Among 10 crystals that contain aluminium, one with a minimum direct gap of 1.689 eV, within 0.050 eV, was sought. Each candidate was calculated in turn with r2SCAN in GPAW 26.7.0. Before these calculations, all structures were relaxed with PBE. The mean atomic mass was available for all candidates before the search and is shown in the following table.

```
candidate    structure  mean atomic mass (u)
AlGa5As6          P3m1                 68.76
Al2Ga2AsP3          Cm                 45.16
AlBP2              R3m                 24.93
Al4AsP3             Cm                 34.47
Al3InO6             Cm                 29.18
AlGa2SbAs2       I-4m2                 73.01
GaAlSb2          P-4m2                 85.06
Al3Ga2As2P3       Imm2                 46.32
AlAgSe2          I-42d                 73.20
AlIn2N3          P-3m1                 49.77
```

Earlier results for crystals that contain aluminium showed that those with a higher mean atomic mass mostly had a smaller minimum direct gap. This guided the choice of candidates.

The search began with Al3InO6, whose minimum direct gap came out as 3.244 eV.

To bring the value down, a higher mean atomic mass was needed. AlGa5As6, with a mean atomic mass of 68.76 u, came next and gave 0.812 eV.

From the last two results, a straight line pointed to a mean atomic mass of about 54.49 u. The remaining crystal closest to this was AlIn2N3, with 49.77 u. Its result was 1.423 eV.

A linear estimate from the last two results placed the target near a mean atomic mass of 41.50 u. The closest remaining candidate was Al2Ga2AsP3, at 45.16 u, which gave 1.658 eV.

This was the crystal that had been looked for, and the search ended after four runs.